Adjusting the biaxial strain in the (010) plane to reach a wanted minimum direct gap in SnS (Pnma)

Exercise: find the biaxial strain in the (010) plane for which the minimum direct gap of SnS (Pnma) equals 1.42 eV to within 0.02 eV. We use r2SCAN, as implemented in VASP 6.6.1. The allowed settings are -3.6, -2.4, -1.2 and 0 %, and no others.

A first calculation at 0 % yields 1.47 eV. The first setting lies at the end of the range. Its value is too high. So the search continues on the one side that is left, with -2.4 %. This gives 1.32 eV. The linear estimate is -0.8 %. Of the available settings, -1.2 % is nearest. It yields 1.39 eV. Look at the neighbouring settings -1.2 % and 0 %. Their results bracket 1.42 eV. Both miss the tolerance. The best available choice is -1.2 %, at 1.39 eV. Interpolating linearly gives an estimate of about -0.8 %.